# Search over the pressure for a specified density in Ta2O5 (Pmmn)

For Ta2O5 (Pmmn), we look for the pressure giving a density of 7.8 g/cm³, accepting results within 0.1 g/cm³. The calculations use PBE in SIESTA 5.4.2. The workflow supports runs at the following settings only: 0, 3, 6 and 12 GPa.

We start at 0 GPa, which gives 7.4 g/cm³. Because pressure raises the density and the current value is too low, the workflow selects 6 GPa as the next setting. It returns 7.6 g/cm³.

A straight line through the last two runs reaches the target at about 12.0 GPa. The nearest available setting is 12 GPa, which gives 7.8 g/cm³. As this falls within the tolerance, the search is complete after three runs.